# Selecting from crystals that contain aluminium by transverse speed of sound

Which of 14 crystals that contain aluminium has a transverse speed of sound of 3.770 km/s, to within 0.100 km/s? To answer this, the transverse speed of sound is calculated for one candidate at a time, with r2SCAN in the unnamed code.

Earlier calculations give the volume per atom for every candidate, as set out in the following table.

```
candidate          volume per atom (Å³)
TiAl (NiAs type)                 16.593
Al5Co (P2/m)                     14.251
TiAlCo2 (P4/mmm)                 12.278
AlAg (R-3m)                      16.424
ScAl2GaO6 (R3)                    9.541
Al2RhRu (Heusler)                13.175
GaAlN2 (P3m1)                    10.895
ThAl8Pd4 (I4/mmm)                16.399
Al5AsP4 (I-4)                    20.991
ZnAl2O4 (spinel)                  9.415
AlGaSbP (Pmm2)                   24.498
Al3Ga2InP6 (P31m)                21.229
TiAl2Rh (P3m1)                   15.308
AlIn2Sb3 (Imm2)                  33.126
```

Within crystals that contain aluminium, earlier calculations suggest that a larger volume per atom usually comes with a lower transverse speed of sound. That tendency guides which candidate is tried next. We start with ScAl2GaO6. Its transverse speed of sound is 4.928 km/s. As the result lies above the target, the next choice is TiAl, with a larger volume per atom of 16.593 Å³. It gives 3.769 km/s. This is the crystal that was sought, so the search stops after two runs.